## A search of crystals that contain barium for a given effective hole mass

We look for an effective hole mass of 1.19 mₑ, within 0.04 mₑ, among 9 crystals that contain barium. Each candidate gets its own PBE calculation in FLEUR. Before these calculations, the structures had been relaxed with PBEsol. Below are the candidates with their band gap, taken from earlier calculations.

```
candidate  structure  band gap (eV)
BaLaAlO4        I4mm            2.7
BaMg2As2       P-3m1            1.1
BaCl2       fluorite            5.7
Ba3SrTe4       Pm-3m            1.6
BaCl2          P-62m            4.6
Ba4Se3O        Pm-3m            1.4
BaF2        fluorite            6.9
BaMg2P2        P-3m1            1.2
BaLi2S2        P-3m1            2.8
```

Earlier work on crystals that contain barium links band gap to effective hole mass. A larger band gap mostly comes with a larger effective hole mass. The choice of candidates follows this. We start with BaLi2S2, which gives 0.68 mₑ. Below target. We move to a larger band gap and calculate BaCl2 (P-62m), at 4.6 eV. This gives 1.13 mₑ. This is too low. The next candidate should have a larger band gap. BaCl2 (fluorite), at 5.7 eV, gives 1.20 mₑ. This crystal is the one we were looking for. The search ends after three runs.